This section determines the share of In replaced by Al at which the lattice parameter c of In4SbAsP2 (Pm) reaches 7.08 Å, within 0.03 Å. The answer is obtained from PET-OMat-S+D3(BJ) calculations in UPET. The available runs are restricted to the settings 0, 25, 50, 75 and 100 %.

The search starts at 0 %, where the result is 7.51 Å. Because the initial run was made at the extreme setting and its value was too high, the search could continue in one direction only. At 50 % the value is 7.23 Å. The last two results, joined by a straight line, reach the target at roughly 77 %. At 75 %, the nearest available setting, the result is 7.07 Å. The value is within the tolerance of the target, so the search stops here, after three runs in total.